Candidates are taken from 11 crystals that contain sulfur and calculated one by one with GPAW at the LDA level, until one has a minimum direct gap within 0.2 eV of 3.2 eV. Before the property calculations, each structure was relaxed with PBE. The candidates and their known mean atomic mass:

| candidate | structure | mean atomic mass (u) |
|---|---|---|
| Si4SN4O | Cm | 21.6 |
| Mg3HgS4 | P3m1 | 50.2 |
| CaS | rock salt | 36.1 |
| Bi2TeS2 | I4_1md | 121.9 |
| TaNbS5 | Cm | 62.0 |
| ZnCd2S3 | Imm2 | 64.4 |
| Zn3Se2S | P3m1 | 64.4 |
| CaTi2PbSO5 | Amm2 | 45.5 |
| CsLiH4SO5 | Cm | 21.3 |
| Ca3Se2S | P-6m2 | 51.7 |
| PbS | rock salt | 119.6 |

Among crystals that contain sulfur, a higher mean atomic mass has mostly gone with a smaller minimum direct gap in earlier results, and the search uses this.

First calculated: Si4SN4O, with a minimum direct gap of 4.7 eV.

This is too high, so a crystal with a higher mean atomic mass is next: Ca3Se2S, with 51.7 u. It gives 2.5 eV.

Fitting a straight line to the last two points gives a mean atomic mass of about 42.1 u. CaTi2PbSO5, at 45.5 u, is the nearest match left. It yields 1.7 eV.

CaTi2PbSO5 does not follow the rule of thumb: its result lies further from the target. Mean atomic mass alone does not determine the outcome. Since the value is below the target, CaS is chosen for its lower mean atomic mass (36.1 u). Result: 3.1 eV.

This crystal fits the search, which ends after four runs.